**Which of the crystals that contain manganese has the wanted maximum atomic spin moment**

Among 12 crystals that contain manganese, one with a maximum atomic spin moment of 3.4 μB, within 0.1 μB, is sought. Calculations with PBEsol in ABINIT are run one candidate at a time. The table below shows the density of states near the Fermi level for each candidate. The values come from earlier calculations.

```
candidate                 DOS within 0.2 eV of the Fermi level (states/eV per atom)
Mn4Al5Ni (P4/mmm)                                                              0.49
MnN (wurtzite)                                                                 0.79
Mn2AlB2 (Cmmm)                                                                 0.54
VMnB2 (Amm2)                                                                   0.70
YMnS3 (cubic perovskite)                                                       0.26
K2LiMnF6 (Fm-3m)                                                               0.44
YScMn2O6 (P-3m1)                                                               0.13
LuScMn2O6 (P-3m1)                                                              0.14
MnFe (CsCl type)                                                               1.12
Mn3SnC (Pm-3m)                                                                 0.77
Mn3GaC (Pm-3m)                                                                 0.73
MnSi (P2_13)                                                                   0.65
```

Earlier results for crystals that contain manganese show a trend. Those with a higher density of states near the Fermi level mostly have a smaller maximum atomic spin moment. We use this to guide the choice. Mn3SnC is the first candidate. It gives 1.1 μB. This is under the target. Next is LuScMn2O6, with a lower density of states near the Fermi level of 0.14 states/eV per atom. The result is 3.4 μB. This matches the target of 3.4 μB. The search stops with this crystal.